PBEsol calculations in VASP locate the pressure that gives AlGaAsP (Pmc2_1) a lattice parameter c of 6.445 Å, within 0.002 Å. We can run calculations only at 0, 0.5, 1, 1.5 and 2 GPa.

We start at 0 GPa and obtain 6.458 Å. The current result is too high, and pressure usually shortens the lattice parameters. The search therefore tries 0.5 GPa next and obtains 6.445 Å. This is close enough to 6.445 Å to meet the tolerance, so no further runs follow.